## Bulk modulus of crystals that contain tellurium: screening for a target value

A crystal with a bulk modulus of 45.02 GPa (tolerance 1.00 GPa) is sought among 12 crystals that contain tellurium. Each candidate is calculated in turn, using PET-MAD-S 1.6 in UPET.

Earlier calculations give the volume per atom of all candidates. They are collected in the following table.

```
candidate,volume per atom (Å³)
BeCdTeSe (P3m1),25.69
SnPb6Te7 (R-3m),34.80
Zn3Be2Te4Se (Imm2),24.93
Zn5Te2S3 (R3m),23.00
Mg3CdTeSeS2 (Pmm2),26.65
GeSnTe2 (P4/mmm),29.69
Cd5HgTeSe5 (Cm),30.02
GaW4Te8 (F-43m),25.14
Zn3BeCd4Te8 (Pm),30.87
AlInCdTe4 (I-4),34.30
Cd5TeS4 (R-3m),21.59
ZnHg2Te2Se (Imm2),30.96
```

Earlier results for crystals that contain tellurium show that those with a larger volume per atom mostly have a lower bulk modulus. This trend, which holds for crystals that contain tellurium, was used to guide the choice. The search begins with Cd5TeS4, which gives 73.95 GPa. The value exceeds the target. A larger volume per atom is chosen, that of Cd5HgTeSe5 (30.02 Å³), giving 45.17 GPa. This result meets the target of 45.02 GPa, so the crystal sought has been found, after two runs.